## Matching a required minimum direct gap within films that contain chlorine

Sought: one of 13 films that contain chlorine with a minimum direct gap of 4.71 eV, within 0.10 eV. Candidates are calculated one at a time with PBEsol in GPAW. The mean nearest-neighbour distance of each candidate, known from earlier calculations, is listed below.

| candidate | crystal structure | film | mean nearest-neighbour distance (Å) |
|---|---|---|---|
| PbCl2(110) | fluorite | 9.8 Å | 2.7682 |
| Cs2TiCl6(111) | Fm-3m | 11.8 Å | 2.6089 |
| Rb2CdCl4(100) | I4/mmm | 7.8 Å | 2.7452 |
| BaCl2(001) | Pnma | 9.4 Å | 3.0250 |
| Rb2PdCl6(111) | Fm-3m | 5.7 Å | 2.5463 |
| Cs2HfCl6(111) | Fm-3m | 17.8 Å | 2.7039 |
| YClO(100) | P4/nmm | 5.8 Å | 2.3813 |
| KCl(110) | rock salt | 8.8 Å | 3.0267 |
| CsCl(001) | rock salt | 10.3 Å | 3.4211 |
| Si3Cl(0001) | – | 10 Å, H-capped, Cl at the surface | 2.2069 |
| Cd2PCl(11-20) | R3m | 6.5 Å | 2.4464 |
| LiCl(110) | rock salt | 5.4 Å | 2.4728 |
| K5Br2Cl3(100) | Immm | 9.0 Å | 3.0489 |

Earlier results for films that contain chlorine show that a larger mean nearest-neighbour distance mostly goes with a larger minimum direct gap. This guides the choice of candidates.

Rb2PdCl6(111) is calculated first and gives 1.56 eV.

The result lies below the target, so CsCl(001) is tried next, as its mean nearest-neighbour distance is larger (3.4211 Å). It gives 4.75 eV.

The result is within the tolerance. This crystal is the one sought, found after two runs.